Target: an electronic permittivity of 4.5, within 0.1, among 10 crystals of four elements. Candidates are calculated one at a time with PBE in VASP 6.6.1.

The band gap of each candidate is known from earlier calculations:

| candidate | structure | band gap (eV) |
|---|---|---|
| Sr2HfTiO6 | Fm-3m | 2.5 |
| Ca2TiPbO6 | Fm-3m | 1.9 |
| LiYSO | P3m1 | 2.2 |
| ZrSnPb2O6 | Cm | 2.3 |
| CaHClO | P6_3mc | 5.3 |
| Ti2GePbO6 | I4mm | 1.7 |
| Na2LaLuO4 | I-4m2 | 3.5 |
| Sr2H3NO6 | P-62m | 2.8 |
| KTi2BiO6 | P4/mmm | 1.8 |
| Mg4Al6SO12 | I-43m | 4.1 |

Earlier results for crystals of four elements show that those with a larger band gap mostly have a lower electronic permittivity. This guides the choice of candidates.

The search begins with Na2LaLuO4, which gives 3.8.

The value is too low. Sr2H3NO6, with a smaller band gap of 2.8 eV, comes next and gives 2.8.

The result for Sr2H3NO6 moved away from the target, against the rule of thumb. Band gap is not all that counts. The search continues. Since the result is below the target, a crystal with a smaller band gap is chosen next. This is Ti2GePbO6, whose band gap is 1.7 eV, and its result is 5.7.

Linear estimate: target at band gap ≈ 2.2 eV. The closest remaining candidate, LiYSO at 2.2 eV, gives 4.4.

This crystal satisfies the search for 4.5. Total: four runs.